## Strain along [1-100] under uniaxial stress and the volume per atom of TaNbC (P3m1)

Goal: find the strain along [1-100] under uniaxial stress at which the volume per atom of TaNbC (P3m1) reaches 13.63 Å³, within 0.01 Å³. Calculations with PET-OMAD-S in UPET 0.3.1 are used to answer this. Runs can be done at -1.2, 0, +1.2 and +2.4 % only.

A first run is made at +2.4 % and gives 13.86 Å³. Current result is too high, and stretching a crystal usually gives it more volume. That points to 0 %, which comes out at 13.71 Å³. A straight line through the last two runs reaches the target near -1.3 %. The nearest available setting is -1.2 %, which gives 13.64 Å³. This meets the tolerance. Search finished.